Target: a density of states near the Fermi level of 0.280 states/eV per atom, within 0.040 states/eV per atom. Candidates: 12 crystals that contain gallium. Each is calculated in turn with PBE in VASP 6.6.1.

Mean nearest-neighbour distance for each candidate, from earlier calculations:

```json
[
  {"candidate": "SrZn2Ga2 (P4/nmm)", "mean nearest-neighbour distance (Å)": 2.7438},
  {"candidate": "LaSmCrGa6 (F-43m)", "mean nearest-neighbour distance (Å)": 2.6796},
  {"candidate": "GaSb2P3 (P-6m2)", "mean nearest-neighbour distance (Å)": 2.6135},
  {"candidate": "Ga2InAsN2 (I-4m2)", "mean nearest-neighbour distance (Å)": 2.1509},
  {"candidate": "NdGaGe (P-6m2)", "mean nearest-neighbour distance (Å)": 2.7349},
  {"candidate": "GaFe3 (Cu3Au type)", "mean nearest-neighbour distance (Å)": 2.5852},
  {"candidate": "LiGa2Ni (Heusler)", "mean nearest-neighbour distance (Å)": 2.5660},
  {"candidate": "LaGaIn (P-6m2)", "mean nearest-neighbour distance (Å)": 2.9148},
  {"candidate": "TbGa5Co (P4/mmm)", "mean nearest-neighbour distance (Å)": 2.6262},
  {"candidate": "GaIn2AuSb4 (R3m)", "mean nearest-neighbour distance (Å)": 2.7466},
  {"candidate": "GaBi (P4/mmm)", "mean nearest-neighbour distance (Å)": 3.3350},
  {"candidate": "Ga2CO (P3m1)", "mean nearest-neighbour distance (Å)": 1.9908}
]
```

In earlier data on crystals that contain gallium, candidates whose mean nearest-neighbour distance is larger mostly also have a density of states near the Fermi level that is higher. The next pick relies on this.

The search starts with LaGaIn. The result is 0.567 states/eV per atom.

The result is above the target. LaSmCrGa6 has a smaller mean nearest-neighbour distance (2.6796 Å) and is tried next. It gives 1.256 states/eV per atom.

The rule of thumb fails for LaSmCrGa6. Its result lies further from the target. Other things than the mean nearest-neighbour distance matter too. Search continues. With the last result too high, Ga2CO follows (mean nearest-neighbour distance 1.9908 Å, which is smaller), and it gives 0.132 states/eV per atom.

Linear estimate: a mean nearest-neighbour distance of about 2.0815 Å. Nearest remaining candidate: Ga2InAsN2, with 2.1509 Å. Result: 0.129 states/eV per atom.

Ga2InAsN2 goes against the rule of thumb. Its result is further from the target. The mean nearest-neighbour distance alone does not decide. The search continues. Since the result is too low, we turn to LiGa2Ni, which has a larger mean nearest-neighbour distance (2.5660 Å). It gives 0.270 states/eV per atom.

That matches 0.280 states/eV per atom. Search done after five runs.